The task is to determine at which biaxial strain in the (010) plane the density of MgZnSeS (Pmm2) comes to 3.706 g/cm³ within 0.005 g/cm³. Each run is a PBEsol calculation in GPAW. Runs are available only at 0, +0.8, +1.6 and +2.4 %, and no intermediate settings may be used.

Starting at +0.8 %, we find 3.674 g/cm³.

So far the value is too low. Since stretching a crystal usually lowers its density, the next setting should lie on the side that corrects this, and we therefore try 0 %, which gives 3.709 g/cm³.

Since this is close enough to the target of 3.706 g/cm³, no further runs are needed.